Using PET-OMat-S in UPET, we determine at which biaxial strain in the (0001) plane the volume per atom of Ca2LaFeO6 (R-3) comes to 13.03 Å³, within 0.03 Å³. For this question, results exist at -3.6, -2.4, -1.2 and 0 % only.

Run one is made at 0 %. It gives 13.65 Å³.
The value so far is too high. Since stretching a crystal usually gives it more volume, the next setting to try is −2.4 %, which gives 13.23 Å³.
Drawing a straight line through the last two points gives about −3.5 % for the target. The nearest setting we can use is −3.6 %. It gives 13.03 Å³.
That result is close enough to the target of 13.03 Å³, and no further runs are needed.